### Tuning the density of Li2Sn2C3 (R3m) by biaxial strain in the (0001) plane

Calculations with PBEsol in VASP 6.6.1 are used to determine the biaxial strain in the (0001) plane at which Li2Sn2C3 (R3m) has a density of 4.799 g/cm³, within 0.009 g/cm³. Calculations are available only at -0.8, 0, +0.8 and +1.6 %, so the question can be answered only for these settings.

For the first run, at 0 %, the value obtained is 4.915 g/cm³.

Given that stretching a crystal usually lowers its density, and that the present value is too high, the setting +1.6 % follows. Its result is 4.799 g/cm³.

The result is close enough to the target value of 4.799 g/cm³, so the search ends after two runs.